# Finding a target minimum direct gap among crystals of space group Pmn2_1

Which of 9 crystals of space group Pmn2_1 has a minimum direct gap of 0.900 eV, within 0.080 eV? The minimum direct gap is calculated for one candidate at a time with MS2 in VASP. All calculations start from structures previously relaxed with PBE.

For all candidates, the mean atomic mass is known beforehand:

```
candidate  mean atomic mass (u)
TaNbO5                    50.55
TaNbS5                    62.02
GeSnO4                    42.56
FeTeSe                    87.47
CsClO3                    43.27
ZrGeO4                    37.98
SiGeO4                    27.45
TiGeO4                    30.75
TaNbSe5                   95.53
```

Trend from earlier results, limited to crystals of space group Pmn2_1: higher mean atomic mass, mostly smaller minimum direct gap. Candidates are picked accordingly.

Starting with TaNbO5 gives a minimum direct gap of 3.064 eV. This is too high, so the next candidate has a higher mean atomic mass: FeTeSe, with 87.47 u. It gives 0.955 eV. This is the crystal sought, and the search ends.